Screening crystals that contain silicon for a target volume per atom

We have 13 crystals that contain silicon and want the one with a volume per atom of 25.4 Å³, allowing 0.7 Å³. The volume per atom is calculated with MS1 in VASP for one candidate at a time.

The table below lists the mean atomic mass of each candidate, which is already known.

| candidate | structure | mean atomic mass (u) |
|---|---|---|
| SiGeN2O | P2_1 | 28.9 |
| Ca6SiSnO2 | Fm-3m | 41.9 |
| Si3Ge3N8 | Cc | 29.6 |
| Ca3SiO | Pm-3m | 32.9 |
| BaSi2 | CdI2 type | 64.5 |
| SiO2 | Pa-3 | 20.0 |
| Si9Sn | I-4 | 37.1 |
| Si9Ge | I-4 | 32.5 |
| TiCo2Si2 | I4/mmm | 44.4 |
| Li2CdSiTe4 | I-42m | 83.1 |
| Si3GeO8 | Pmmm | 23.7 |
| Be2SiSnAs4 | I-4 | 58.1 |
| Be2SiSnSb4 | I-4 | 81.5 |

We pick candidates with one trend in mind. In earlier results for crystals that contain silicon, a higher mean atomic mass mostly came with a larger volume per atom.

For Si3Ge3N8, our first candidate, the calculation gives 11.4 Å³. Too low. Next is BaSi2, whose mean atomic mass is higher, at 64.5 u. Its result is 25.7 Å³. The result is within the tolerance, and this crystal is the one the search was after.